The search is for a crystal among 9 crystals of space group R-3m that contain bismuth whose lattice parameter a is 4.52 Å, within 0.02 Å. Candidates are calculated one at a time with revPBE+D3(BJ) in CP2K 2026.2. The mean atomic mass of each candidate is already known and is listed below.

```
candidate  mean atomic mass (u)
Bi2Te3                      160
AuBiSe2                     141
CuBiSe2                     108
Al2BiP                       73
BiSbTe3                     143
NaBiSe2                      97
InBiSe2                     120
AgBiSe2                     119
Bi                          209
```

Previous results for crystals of space group R-3m that contain bismuth show mean atomic mass and lattice parameter a rising mostly together, those with a higher mean atomic mass having a larger lattice parameter a. This guides the selection.

The search starts with InBiSe2, which gives 4.23 Å. To raise the value, a crystal with a higher mean atomic mass is needed. Bi2Te3, with 160 u, gives 4.36 Å. A straight line through the last two results puts the target at a mean atomic mass of about 209 u. Among the crystals left, Bi comes nearest, with 209 u, and it gives 4.52 Å. With this result the search is complete after three runs, and this crystal is the one sought.